# Locating the pressure that yields a desired density for NbN (rock salt)

For NbN (rock salt), we vary the pressure until the density matches 8.266 g/cm³ to within 0.010 g/cm³, calculated with optB88-vdW in SIESTA. Calculations are available only at 0, 2.5, 5, 7.5 and 10 GPa.

The search begins at 0 GPa, with a result of 8.130 g/cm³. The value obtained so far is too low. It is known that pressure raises the density, so the search moves to 5 GPa and obtains 8.267 g/cm³. This lies within the tolerance, and the search ends after two runs. Linear interpolation places exactly 8.266 g/cm³ at roughly 4.96 GPa.